Finding the strain along [0001] under uniaxial stress that gives HfRhGe (P-62m) the wanted transverse strain

At what strain along [0001] under uniaxial stress does HfRhGe (P-62m) reach a transverse strain of 0.4 %, within 0.1 %? To find out, I run calculations with PBE in GPAW. For reference, the settings that can be run are -2, -1, +1 and +2 %. Values in between cannot be computed directly.

First run: at +2 %, the value is -0.8 %. So far the result is too low. It is known that a crystal that is stretched in one direction usually shrinks across it. That points to -1 % as the next setting, and it gives 0.4 %. With this result inside the tolerance, the search is complete after two runs.